Below, the pressure is varied for NbMoSeS3 (P3m1) until its density lies within 0.02 g/cm³ of 5.44 g/cm³. The calculations were done in GPAW 26.7.0 with PBE+D3(BJ). Keep in mind that runs exist for 0, 1.5, 3 and 6 GPa only.

Starting at 6 GPa, we obtain 5.93 g/cm³. The value so far is too high. Since pressure raises the density, the next run moves to 1.5 GPa, which gives 5.59 g/cm³. A linear estimate from the last two runs puts the target near -0.5 GPa. We use the closest available setting, 0 GPa, and get 5.45 g/cm³. The target is reached at 0 GPa, where the value is 5.45 g/cm³. That took three runs altogether.

For reference, all of these runs are collected in the following table, in the order they were carried out.

```
pressure (GPa)  density (g/cm³)
6                          5.93
1.5                        5.59
0                          5.45
```